# Crystals of three elements: picking one by its Young's modulus

We have 8 crystals of three elements and want one whose Young's modulus is 98 GPa, give or take 8 GPa. We calculate the Young's modulus for one candidate after another with MACE-MPA-0 in MACE 0.3.16.

Here is the volume per atom for each candidate, taken from earlier calculations.

| candidate | structure | volume per atom (Å³) |
|---|---|---|
| Al3InO6 | R3 | 9.701 |
| GeSnO3 | C2/c | 15.530 |
| NaFe2S4 | P2/m | 18.311 |
| NbCoPb | half-Heusler | 18.841 |
| AlIn4N5 | R-3m | 12.060 |
| Sc2Si2O7 | C2/m | 11.869 |
| TaV6N7 | R-3 | 8.934 |
| Ge4SnPb3 | Pmm2 | 31.250 |

If we look at earlier results for crystals of three elements, a larger volume per atom mostly comes with a lower Young's modulus. We choose the next candidate with that in mind.

We begin with NaFe2S4 and get 50 GPa. That lands too low. We choose GeSnO3, which has a smaller volume per atom of 15.530 Å³, and get 77 GPa. A straight line through the last two results aims at a volume per atom near 13.367 Å³. So we run AlIn4N5, whose volume per atom of 12.060 Å³ is the closest left, and get 250 GPa. The target is 98 GPa, and the results plus the guiding rule place the wanted volume per atom somewhere between 12.060 Å³ and 15.530 Å³. When we check the candidates we have not run yet, none of them has a volume per atom in that band. The search therefore ends here, with GeSnO3 closest at 77 GPa.